The mean nearest-neighbour distance of Ga2SbAs (Pmm2) is to reach 2.567 Å, within 0.002 Å, by a suitable choice of biaxial strain in the (001) plane. Calculations with PBE in GPAW find it. Only the settings -2, -1, 0, +1 and +2 % can be used for runs.

The first run, at 0 %, gives 2.556 Å.
So far the result is too low, and stretching a crystal usually moves its atoms apart. This points to +2 %, which gives 2.573 Å.
The last two runs, joined by a straight line, meet the target at about +1.3 %. At +1 %, the nearest setting, the result is 2.564 Å.
No setting meets the tolerance. The target 2.567 Å lies between the results for the neighbours +1 % and +2 %, but neither is close enough. The nearer is +1 %, with 2.564 Å, and a straight line between the two reaches 2.567 Å at about +1.3 %.